# Finding the biaxial strain in the (11-20) plane that gives Ge (P6_3/mmc) a chosen mean nearest-neighbour distance

Which biaxial strain in the (11-20) plane gives Ge (P6_3/mmc) a mean nearest-neighbour distance of 2.4706 Å, within 0.0020 Å? We answer this with LDA calculations in GPAW. We treat the settings as a discrete list: 0, +1.5, +3 and +4.5 %. A run at any value outside this list is not possible.

We start with 0 % and obtain 2.4340 Å. So far the result is too low. We know that stretching a crystal usually moves its atoms apart. This points us to +3 %, and the run there gives 2.4579 Å.

We fit a straight line to the last two runs and read off about +4.6 %. The run at +4.5 %, nearest to that, gives 2.4709 Å. The result matches 2.4706 Å within the tolerance, which ends the search.